The biaxial strain in the (0001) plane at which the in-plane stress of MgCo6Ge6 (P6/mmm) reaches 4.89 GPa, within 1.00 GPa, was sought by calculations at the PBEsol level with the unnamed code. No runs can be carried out except at -3, -1.5, +1.5 and +3 %.

A first calculation was made at +3 %, yielding 9.57 GPa. So far the result is too high. It is known that more stretching needs more tensile stress. Accordingly, +1.5 % is chosen as the next setting, and 5.12 GPa is obtained. The tolerance is met, and the search is concluded with two runs in total.